Which biaxial strain in the (11-20) plane gives ZnTe (wurtzite) the wanted mean nearest-neighbour distance

To find the biaxial strain in the (11-20) plane at which the mean nearest-neighbour distance of ZnTe (wurtzite) is 2.626 Å, within 0.003 Å, I ran a series of calculations with PBEsol in VASP. Bear in mind that the calculations can be set up at -3, -1.5, 0, +1.5 and +3 % and at no other settings.

The first setting was −3 %, with a result of 2.589 Å.
Since the value was too low and stretching a crystal usually moves its atoms apart, the sensible next step was 0 %. It gave 2.627 Å.
Since this lies within the tolerance, the search was complete after two runs.
Interpolating between the runs, exactly 2.626 Å would be reached at about −0.08 %.